The task is to identify which of 14 crystals of space group I4/mmm has a maximum zone-centre phonon frequency without LO shift of 420.93 cm⁻¹ within 20.00 cm⁻¹. Candidates are calculated one after another with CHGNet 0.3.0, using the chgnet package. The following table lists the mean nearest-neighbour distance of the candidates as determined in earlier calculations.

<table>
<tr><th>candidate</th><th>mean nearest-neighbour distance (Å)</th></tr>
<tr><td>K2La2V3O10</td><td>2.07</td></tr>
<tr><td>Bi2SeO2</td><td>2.54</td></tr>
<tr><td>Nd2FeO4</td><td>2.12</td></tr>
<tr><td>MnAu2</td><td>2.81</td></tr>
<tr><td>Bi2SO2</td><td>2.51</td></tr>
<tr><td>Bi2TeO2</td><td>2.58</td></tr>
<tr><td>LaCo2B2</td><td>2.21</td></tr>
<tr><td>K2La2Hf3O10</td><td>2.17</td></tr>
<tr><td>AlAu2</td><td>2.69</td></tr>
<tr><td>Th2SbN2</td><td>2.60</td></tr>
<tr><td>Sr2TiO4</td><td>2.13</td></tr>
<tr><td>SrC2</td><td>1.77</td></tr>
<tr><td>La2CoO4</td><td>2.23</td></tr>
<tr><td>Ba2Fe2Se2Br2O</td><td>2.75</td></tr>
</table>

Among crystals of space group I4/mmm, earlier results indicate that the maximum zone-centre phonon frequency without LO shift is mostly lower where the mean nearest-neighbour distance is larger. This trend was used in selecting candidates.

1. A first calculation is performed for Bi2TeO2 and yields a maximum zone-centre phonon frequency without LO shift of 326.32 cm⁻¹.
2. A crystal with a smaller mean nearest-neighbour distance is required because the result lies below the target. Bi2SO2, with a mean nearest-neighbour distance of 2.51 Å, is calculated next and gives 405.63 cm⁻¹.

As this value lies within the tolerance of the target, the search among the crystals was concluded with this candidate.